## SnC (zinc blende): finding the thickness of a hydrogen-capped film with (110) faces that gives the wanted band gap

We want the band gap of SnC (zinc blende) to be 2.7 eV, give or take 0.1 eV. The setting we change is the thickness of a hydrogen-capped film with (110) faces. Each run is a GLLB-SC calculation in GPAW. Before these calculations, the structures had been relaxed with PBEsol. Pick from 3.6, 5.3, 7.1 and 8.9 Å. Those are the only settings we can run.

First run: at 5.3 Å, we get 3.8 eV. That is too high. One run does not tell us which way to go, so we try a second setting, 3.6 Å. It gives 4.6 eV. Wrong direction. We go to the other side, to 7.1 Å, and get 3.2 eV. We moved in the right direction but fell short. So we go on to 8.9 Å. It gives 2.7 eV. This is close enough to the target of 2.7 eV, and we stop after four runs.